# Tuning the in-plane stress of Ni2AsPS2 (P2_1) through the biaxial strain in the (001) plane

The in-plane stress of Ni2AsPS2 (P2_1) should come to −2.330 GPa, within 0.500 GPa. The question is which biaxial strain in the (001) plane achieves this, and PBE calculations in VASP 6.6.1 settle it. Runs were possible at a fixed set of values, namely -2, -1, +1 and +2 %.

We start at +2 %. The result is 4.156 GPa.

The value stands too high at this point. Because more stretching needs more tensile stress, the right move is clear. The search goes to +1 %. There it finds 2.197 GPa.

The last two runs define a straight line. It hits the target at roughly −1.3 %. At −1 %, the nearest setting, the value is −2.418 GPa.

It lies within the tolerance of the target. No further run is needed.